**Pressure as a route to a target density in NbNiSi4 (F222)**

At which pressure does the density of NbNiSi4 (F222) reach 5.12 g/cm³, within 0.01 g/cm³? Calculations with optB88-vdW in CP2K 2026.2 answer this. Runs could be performed at 0, 2, 4, 6 and 8 GPa and at no other settings.

The first run, at 8 GPa, gives 5.41 g/cm³.
The value so far was too high. Since pressure raises the density, the next run moved to 4 GPa, which gave 5.27 g/cm³.
A straight line through the last two runs reaches the target at about -0.3 GPa. The nearest available setting is 0 GPa, which gives 5.12 g/cm³.
Since this is within the tolerance of the target value, the search was complete after three runs.